# How to set the biaxial strain in the (11-20) plane so that K2TaNbO6 (R3m) reaches a chosen mean nearest-neighbour distance

At what biaxial strain in the (11-20) plane does K2TaNbO6 (R3m) reach a mean nearest-neighbour distance of 2.0935 Å, to within 0.0010 Å? Calculations with r2SCAN in VASP 6.6.1 can settle this. You can't pick an arbitrary value here. Runs are possible only at -4.5, -3, -1.5 and 0 %.

A first calculation at 0 % comes out at 2.0968 Å.

The value so far is too high. Since stretching a crystal usually moves its atoms apart, the next setting to try is −1.5 %, and that gives 2.0940 Å. The result is within the tolerance around the target, which ends the search after two runs.